We seek the strain along [0001] under uniaxial stress at which TiS (WC type) attains a mean nearest-neighbour distance of 2.453 Å to within 0.001 Å, determining it through PBEsol calculations in SIESTA. Because runs can be performed only at -2, -1, 0, +1 and +2 %, the discussion that follows is confined to these settings.

At 0 %, the initial calculation yields 2.457 Å. The result so far was too high, and since stretching a crystal usually moves its atoms apart, the next run used -1 %, which gave 2.451 Å. The search ended without a suitable setting. The target of 2.453 Å lies between the results for -1 % and 0 %, which are neighbours among the available settings, but neither falls within the tolerance. The closer of the two is -1 %, with 2.451 Å, and a straight line between the two results reaches the target at about -0.7 %.